**Selecting from crystals that contain oxygen by density**

We have 12 crystals that contain oxygen and want one with a density of 4.4 g/cm³, allowing 0.2 g/cm³. Calculations with PBE+D3(BJ) in VASP 6.6.1 are made for one candidate at a time.

Each candidate's mean atomic mass is already available. The table below collects these values.

| candidate | structure | mean atomic mass (u) |
|---|---|---|
| Na2Bi2SO3 | Imm2 | 68.0 |
| Nb2O5 | Cmcm | 38.0 |
| InCuP2O6 | C2 | 33.6 |
| SbAsO4 | P2_1/m | 43.4 |
| MgCuO2 | Amm2 | 30.0 |
| HgBiO2 | C2/m | 110.4 |
| Ti2SiO2 | I-4m2 | 31.2 |
| AlGaO3 | R3c | 28.9 |
| ZrCdBr2O2 | P4mm | 65.9 |
| LaBiSe2O | P4/nmm | 104.4 |
| RbBH8O7 | P-1 | 12.7 |
| Ce2TeO2 | I4/mmm | 88.0 |

We let earlier results for crystals that contain oxygen guide the choice. In those, a higher mean atomic mass mostly came with a higher density.

The first candidate is RbBH8O7, and its density comes out as 2.1 g/cm³.

Since we are below the target, we choose a crystal with a higher mean atomic mass. SbAsO4, at 43.4 u, gives 4.8 g/cm³.

The last two results, joined by a straight line, reach the target at a mean atomic mass of roughly 38.9 u. Nb2O5, with 38.0 u, is the nearest candidate left, and its result is 4.5 g/cm³.

This value is within the tolerance, so this crystal is the one we wanted.